Which strain along [001] under uniaxial stress gives ScAlInN3 (Imm2) a mean nearest-neighbour distance of 2.134 Å, to within 0.001 Å? Calculations with PBEsol in VASP 6.6.1 are used to find out. Consider only 0, +0.8, +1.6 and +2.4 %, since runs at any other setting are not possible here.

We begin at 0 % and obtain 2.125 Å. With the value too low, the next setting is chosen on the side indicated by the fact that stretching a crystal usually moves its atoms apart. This is +0.8 %, and the result is 2.128 Å.

A straight line through the last two runs reaches the target at about +2.40 %. The nearest available setting is +2.4 %, which gives 2.134 Å. This meets the target of 2.134 Å within the tolerance. The search ends after three runs.